# Finding the pressure at which CdHg3Te2S2 (P4/mmm) reaches a target lattice parameter a

At which pressure does the lattice parameter a of CdHg3Te2S2 (P4/mmm) reach 4.114 Å, within 0.006 Å? This section answers the question with MACE-MPA-0 calculations in MACE 0.3.16. Calculations are available only at 0, 1.5, 3 and 6 GPa.

Beginning at 0 GPa, the calculation returns 4.189 Å. It is known that pressure usually shortens the lattice parameters. Given a result that is too high, the search continued with 1.5 GPa, which gave 4.150 Å. From a linear estimate through the last two points, the target lies at about 2.9 GPa. The next run therefore uses 3 GPa and gives 4.116 Å. This lies within the tolerance, and the search ends after three runs.

Every run mentioned above appears in the following table, ordered as the runs were carried out.

\begin{tabular}{lr}
\hline
pressure (GPa) & a (Å) \\
\hline
0 & 4.189 \\
1.5 & 4.150 \\
3 & 4.116 \\
\hline
\end{tabular}